This section identifies a crystal among 8 films that contain gallium whose band gap equals 0.997 eV within 0.040 eV. Each candidate is calculated in turn with PBE in CP2K 2026.2.

Earlier calculations provide the mean nearest-neighbour distance of each candidate, listed in the following table.

```
candidate       crystal structure                    film  mean nearest-neighbour distance (Å)
Ga2Se3(010)                    Cc                   6.0 Å                               2.3854
AlGaAsN(11-20)               P3m1                   5.3 Å                               2.0386
GaBSb2(11-20)                 R3m                   4.1 Å                               2.3349
Ga2O3(0001)                  R-3c                   9.0 Å                               1.9052
Ga3As2P(010)                 Imm2                  11.8 Å                               2.4214
LaGaSi(11-20)                   –  8 Å, Si at the surface                               2.7300
Sc2GaN3(010)                 Immm                   8.9 Å                               2.1699
AlGaSbP(11-20)               P3m1                   6.1 Å                               2.4423
```

The choice of candidates follows a trend seen in earlier results for films that contain gallium. In these, a larger mean nearest-neighbour distance usually comes with a smaller band gap.

1. The first candidate is Ga2Se3(010), whose band gap comes out at 1.413 eV.
2. To bring the value down, we move to AlGaSbP(11-20), which has a larger mean nearest-neighbour distance (2.4423 Å). Its result is 0.533 eV.
3. A linear estimate from the last two results places the target near a mean nearest-neighbour distance of 2.4123 Å. The nearest remaining candidate, Ga3As2P(010) with 2.4214 Å, yields 1.034 eV.

This makes it the crystal sought, and the search stops here.